Selecting one of the crystals of three elements by its maximum zone-centre phonon frequency without LO shift

Which of 12 crystals of three elements has a maximum zone-centre phonon frequency without LO shift of 595 cm⁻¹, within 20 cm⁻¹? The maximum zone-centre phonon frequency without LO shift is calculated for one candidate at a time, with PBEsol in the unnamed plane-wave code. The bulk modulus of every candidate is known from earlier calculations. It is listed in the following table.

\begin{tabular}{lr}
\hline
candidate & bulk modulus (GPa) \\
\hline
MgZnSe2 (R3m) & 55 \\
Ti3NbSi4 (Pmm2) & 155 \\
MoSiC2 (R3m) & 224 \\
TaSi3C4 (P3m1) & 215 \\
GaIn6As7 (R3) & 57 \\
Ti3WSi4 (Pmm2) & 164 \\
GaIn6Sb7 (R3) & 44 \\
Ti4C3N (Pm-3m) & 278 \\
Ca3InO (Pm-3m) & 53 \\
Al3Ni2Rh (P4/mmm) & 185 \\
AlCuPd2 (I4/mmm) & 183 \\
LuWO4 (Cmmm) & 201 \\
\hline
\end{tabular}

For crystals of three elements, earlier results link a higher bulk modulus with a higher maximum zone-centre phonon frequency without LO shift in most cases. The choice of the next candidate followed this rule.

The first calculation, for AlCuPd2, gives 282 cm⁻¹.

This is too low. A crystal with a higher bulk modulus is next. This is Ti4C3N, with a bulk modulus of 278 GPa. It gives 604 cm⁻¹.

The search ends with Ti4C3N. Its value of 604 cm⁻¹ meets the target.